The aim is to find the biaxial strain in the (100) plane at which the volume per atom of HfTi2NbO8 (Pmmm) reaches 11.594 Å³, to within 0.030 Å³. This is determined from calculations with MACE-MPA-0 in MACE 0.3.16. The settings open to calculation are limited to -2, -1, 0, +1 and +2 %.

The initial calculation, at 0 %, returns 11.675 Å³. At this stage the result is too high. It is known that stretching a crystal usually gives it more volume, so the search moved to −2 %, which gave 11.417 Å³. On a linear estimate from the two latest runs, the target lies near −0.6 %. The nearest setting is −1 %, giving 11.544 Å³. The search ends without a match. Settings −1 % and 0 % are neighbours whose results bracket 11.594 Å³, yet both fall outside the tolerance. Of the two, −1 % comes closest at 11.544 Å³. Linear interpolation puts the target at roughly −0.6 %.